Using LDA in VASP, I searched for the pressure at which Cs2TlNiF6 (Fm-3m) has a density of 7.308 g/cm³, within 0.060 g/cm³. Calculations are possible at 0, 5, 10 and 15 GPa only, and at no other setting.

A first calculation at 0 GPa gives 6.470 g/cm³. So far the value is too low. Since pressure raises the density, I moved to 5 GPa, which gives 6.933 g/cm³. Drawing a straight line through the last two points puts the target at about 9.0 GPa. At 10 GPa, the closest available setting, the result is 7.286 g/cm³. This is within the tolerance, so I ended the search here.

All runs are collected in the following table in the order in which they were carried out.

| pressure (GPa) | density (g/cm³) |
|---|---|
| 0 | 6.470 |
| 5 | 6.933 |
| 10 | 7.286 |